# A search among crystals that contain indium for a prescribed effective hole mass

Using FLEUR MaX-R8.1 at the PBEsol level, we calculate the effective hole mass of 10 crystals that contain indium one at a time until a value of 2.71 mₑ, within 0.08 mₑ, is found. The band gap of each candidate, known from earlier calculations, is listed below.

```
candidate	band gap (eV)
LaIn2SbO6 (P-3m1)	0.8
Y2InN3 (I4/mmm)	0.7
ScAl2In3N6 (P31m)	1.3
AlInO3 (R3c)	2.4
Al2InSbP2 (I-4m2)	0.9
Lu2InSbO6 (R3)	2.2
Y5InN6 (P2/m)	0.6
Sc3InN4 (C2/m)	0.9
LiInSe2 (P-4m2)	1.2
LiLu4InS8 (F-43m)	0.7
```

In the case of crystals that contain indium, earlier work shows that a larger band gap is largely associated with a larger effective hole mass, and the search is steered accordingly.

1. The search starts with Y5InN6, yielding 0.40 mₑ.
2. As this falls short of the target, a crystal with a larger band gap is chosen next: Lu2InSbO6, with 2.2 eV, which gives 2.25 mₑ.
3. Since the result lies below the target, the next candidate should have a larger band gap. The choice is AlInO3 (2.4 eV), giving 2.72 mₑ.

This crystal therefore meets the criterion of 2.71 mₑ, and the search concludes after three runs.